This entry seeks a crystal with an ionisation energy of 4.744 eV, within 0.100 eV, among 10 films with (100) faces. Each candidate is calculated in turn with PBEsol+D3(BJ), using SIESTA 5.4.2.

The table below lists the band gap for each candidate, taken from earlier calculations.

| candidate | crystal structure | film | band gap (eV) |
|---|---|---|---|
| La3Ga3Se2O7(100) | – | 8 Å, Se at the surface | 0.943 |
| Zn3SeS2(100) | Imm2 | 9.6 Å | 2.461 |
| ZnHgF4(100) | Cmmm | 7.0 Å | 2.186 |
| Si3GeO8(100) | Cmmm | 9.1 Å | 2.740 |
| In2PBr(100) | Pmn2_1 | 8.3 Å | 0.298 |
| Cd2TeSe(100) | Pmn2_1 | 6.7 Å | 1.934 |
| AlIn2Sb3(100) | I-4m2 | 4.6 Å | 1.068 |
| ZnO(100) | P4_2/mnm | 5.5 Å | 1.686 |
| La3Ga3S2O7(100) | – | 8 Å, S at the surface | 1.565 |
| ZnCdO2(100) | Pmn2_1 | 6.8 Å | 0.973 |

The choice is guided by earlier results for films with (100) faces, in which a larger band gap is mostly accompanied by a higher ionisation energy.

1. Starting with Cd2TeSe(100), one obtains 5.636 eV.
2. With the result above the target, La3Ga3S2O7(100) follows, having a band gap of 1.565 eV, which is smaller. Its result is 6.354 eV.
3. The result for La3Ga3S2O7(100) moved away from the target, against the rule of thumb, so the band gap evidently does not decide the matter alone. With the result above the target, In2PBr(100) follows, having a band gap of 0.298 eV, which is smaller. Its result is 4.735 eV.

This crystal meets the target within the tolerance and is the one sought, found after three runs.